Runs with PBEsol in GPAW determine at which strain along [001] under uniaxial stress the volume per atom of KCo2SbAs (I4mm) comes to 20.420 Å³, within 0.010 Å³. Results can be obtained for -2.25, -1.5, -0.75 and 0 %, but not for intermediate or other settings.

We start at 0 % and obtain 20.514 Å³. The value so far is too high. Since stretching a crystal usually gives it more volume, the next setting is -0.75 %, which gives 20.427 Å³. This satisfies the target within tolerance, and the search ends.